# Searching crystals that contain magnesium for a wanted minimum direct gap

Our task is to find, among 14 crystals that contain magnesium, a crystal whose minimum direct gap is 1.220 eV, within 0.100 eV. We use HSE06@PBE in GPAW and calculate one candidate after another. Before these calculations, the crystal structures had been relaxed with a different method, LDA. The mean atomic mass is already known for every candidate. Here it is:

| candidate | structure | mean atomic mass (u) |
|---|---|---|
| MgHgSe2 | P3m1 | 95.71 |
| Mg2SiGeN4 | P2_1 | 25.67 |
| Mg3Cd4HgSe8 | Pm | 84.68 |
| MgO | Pm-3n | 20.15 |
| MgZn2CdO4 | Pmm2 | 41.43 |
| MgSnO3 | R-3 | 38.20 |
| MgZnSn2O6 | R3 | 42.31 |
| MgZnSe2 | P6_3mc | 61.91 |
| MgO | zinc blende | 20.15 |
| MgO | P4_2/mnm | 20.15 |
| MgZnO2 | P4/mmm | 30.42 |
| Mg3ZnS4 | P4/mmm | 33.32 |
| Mg4CdHgO6 | P2/m | 42.18 |
| MgHf2ZnO6 | R3 | 54.27 |

Earlier results tell us something useful about crystals that contain magnesium: when the mean atomic mass is higher, the minimum direct gap is mostly smaller. This guides which candidate we pick.

1. We begin with Mg4CdHgO6, and the result is 2.937 eV.
2. That is too high, so next we try a crystal with a higher mean atomic mass: MgZnSe2, whose mean atomic mass is 61.91 u. It gives 2.792 eV.
3. The value is above the target. We move to a higher mean atomic mass and pick Mg3Cd4HgSe8, with 84.68 u, which gives 1.779 eV.
4. Too high. So we look for a higher mean atomic mass and choose MgHgSe2, at 95.71 u. Its result is 1.168 eV.

This crystal meets the target of 1.220 eV, so no more candidates need to be checked. In total the search took four runs.